The task is to set the strain along [100] under uniaxial stress so that the mean nearest-neighbour distance of Al2SbP (P-4m2) is 2.458 Å, give or take 0.001 Å. We use PBEsol calculations in Quantum ESPRESSO 7.5. The runs are limited to -2, -1, 0, +1 and +2 %.

At 0 %, the first run gives 2.470 Å. The value so far is too high. We know that stretching a crystal usually moves its atoms apart. So the next run used −2 %. It gave 2.458 Å. This is within the tolerance of the target, so the search ends.